From 11 crystals that contain gallium, a crystal is to be identified whose band gap is 2.15 eV, within 0.10 eV. The band gap is obtained one candidate at a time from PBE calculations in ABINIT. The structures entering these calculations were taken from an earlier relaxation with PBEsol.

The candidates are listed below together with their known mean atomic mass.

| candidate | structure | mean atomic mass (u) |
|---|---|---|
| Al7GaN8 | Pmm2 | 23 |
| ScAlGa2P4 | I2_12_12_1 | 42 |
| AlGa2InSb4 | R3m | 96 |
| Sc2GaN3 | I4/mmm | 34 |
| AlGaO3 | R3c | 29 |
| Ga3P2N | P3m1 | 48 |
| Ga4CO4 | Cmc2_1 | 39 |
| ScGa2BN4 | Cm | 31 |
| GaIn2As2P | P3m1 | 80 |
| GaIn3Cu4O8 | C2/m | 50 |
| MgGaInO4 | R3m | 39 |

Among crystals that contain gallium, the band gap has in earlier results mostly fallen as the mean atomic mass rises, and the search is guided accordingly. For Ga3P2N, the first candidate, the calculation gives 0.00 eV. As the value falls short of the target, the next candidate should have a lower mean atomic mass. This is Al7GaN8, at 23 u, which gives 3.24 eV. The last two results suggest, by a linear estimate, a mean atomic mass of about 31 u. ScGa2BN4 is closest among those left, at 31 u. It yields 2.17 eV. The result matches the target of 2.15 eV within the tolerance, so this crystal is the one looked for, found after three runs.